## A target surface energy among films that contain copper

One at a time, 10 films that contain copper are calculated with EAM in LAMMPS until one shows a surface energy of 1.0 J/m², within 0.1 J/m².

The mean nearest-neighbour distance of each candidate is known from earlier calculations and is listed below.

```
candidate,crystal structure,film,mean nearest-neighbour distance (Å)
NiCu(110),P4/mmm,7.1 Å,2.502
CuAu2(001),C2/c,11.4 Å,2.653
Al4Cu3(100),C2/m,4.4 Å,2.522
Fe2CoCu(110),Pmmm,8.3 Å,2.488
CoNi2Cu(110),P4mm,5.3 Å,2.485
CoCuAg(11-20),P3m1,4.0 Å,2.506
AlCu3(010),P2_1/m,4.0 Å,2.510
Al4Cu(001),Immm,7.0 Å,2.664
Ni2Cu5(11-20),R-3m,3.8 Å,2.494
Al3Cu(10-10),P-3m1,7.3 Å,2.571
```

The choice is guided by earlier results for films that contain copper: in these, a larger mean nearest-neighbour distance mostly comes with a lower surface energy. The search starts with CoCuAg(11-20), which gives 1.5 J/m². Too high a result calls for a larger mean nearest-neighbour distance, and Al3Cu(10-10), with 2.571 Å, gives 0.9 J/m². The crystal thus meets the target within the tolerance, and the search ended.